To locate the biaxial strain in the (001) plane that brings the minimum optical phonon frequency of Sc3AlN4 (Cmmm) to 149 cm⁻¹ (tolerance 2 cm⁻¹), we carried out a series of PBEsol calculations with VASP 6.6.1. Calculations are available only at the following settings: -1.6, -0.8, 0, +0.8 and +1.6 %.

The first setting, 0 %, gives a value of 176 cm⁻¹. This is too high, and since the direction of change is not yet known, a second run was made at -1.6 %. It gives 200 cm⁻¹. The straight line through the last two points meets the target at roughly +1.80 %. We therefore ran +1.6 %, the nearest available setting, and obtained 150 cm⁻¹. This lies within the tolerance of the target value, and the search therefore stops here.